This search concerned the strain along [001] under uniaxial stress needed for Al3Ga2InP6 (Cm) to reach a volume per atom of 21.09 Å³, within 0.01 Å³. The volume per atom was calculated with PBEsol, using VASP. Only the settings -1.6, -0.8, 0, +0.8 and +1.6 % were available for the runs.

The search began at -0.8 %, which gave 21.03 Å³. The result up to this point had been too low. As stretching a crystal usually gives it more volume, +0.8 % lay on the side that should correct this, and it gave 21.15 Å³. A linear estimate from the last two runs put the target at about 0.00 %, so the next run was made at the nearest available setting, 0 %. It gave 21.09 Å³. This was within the tolerance, and the search ended there.